## A crystal with a set volume per atom, sought among crystals of space group P4/mmm that contain oxygen

A search is made among 11 crystals of space group P4/mmm that contain oxygen for a volume per atom of 12.983 Å³, within 0.100 Å³. One candidate at a time is calculated, with SevenNet-l3i5 in SevenNet. Known in advance for all candidates is the mean atomic mass, given in the following table.

\begin{tabular}{lr}
\hline
candidate & mean atomic mass (u) \\
\hline
LaMg2TaO6 & 46.45 \\
HfGe2SnO6 & 53.85 \\
La2TiNiO6 & 48.04 \\
Sr2HfNbO6 & 54.26 \\
TiPbSeO2 & 73.21 \\
ScTaGe2O6 & 46.72 \\
Y2ScAlO6 & 34.57 \\
BaCaSn2O6 & 51.08 \\
Sr2LiAuO4 & 55.39 \\
Ca2Ti2O5 & 28.43 \\
La3TiAl2O9 & 44.17 \\
\hline
\end{tabular}

Earlier results for crystals of space group P4/mmm that contain oxygen show that those with a higher mean atomic mass mostly have a larger volume per atom. This was used to guide the choice.

1. The first candidate is Sr2HfNbO6, with a volume per atom of 13.960 Å³.
2. The value lies above the target. A lower mean atomic mass is therefore sought, and ScTaGe2O6, at 46.72 u, gives 12.997 Å³.

This crystal is the one sought, and the search ends.